## Adjusting biaxial strain in the (001) plane to reach a chosen volume per atom for TbTe2 (P4/nmm)

For TbTe2 (P4/nmm), at which biaxial strain in the (001) plane does the volume per atom come to 29.72 Å³ within 0.04 Å³? This is settled by SevenNet-0 calculations in SevenNet. Only 0, +0.75, +1.5 and +2.25 % are on offer as run settings.

The first run, at +1.5 %, gives 29.79 Å³. Current result too high. Physically, stretching a crystal usually gives it more volume. That points towards 0 %, which returns 29.42 Å³. The target lies between the results at 0 % and +1.5 %, so the next run is at +0.75 %, between the two. It gives 29.60 Å³. Neither +0.75 % nor +1.5 % is close enough, although 29.72 Å³ lies between their results and no setting exists in between. The nearer of the two is +1.5 %, at 29.79 Å³. A linear estimate gives roughly +1.22 % for the target.